### Finding the strain along [100] under uniaxial stress that gives Zr5C2N3 (C2/m) a target volume per atom

Which strain along [100] under uniaxial stress brings the volume per atom of Zr5C2N3 (C2/m) to 12.112 Å³, within 0.008 Å³? The answer is sought with PBEsol in Quantum ESPRESSO. Calculations are available only at the following settings: -0.75, 0, +0.75 and +1.5 %.

A first calculation at 0 % yields 12.166 Å³. The value so far is too high. Since stretching a crystal usually gives it more volume, the next run moves to -0.75 %, which gives 12.114 Å³. This lies within the tolerance of the target, so the search ends after two runs.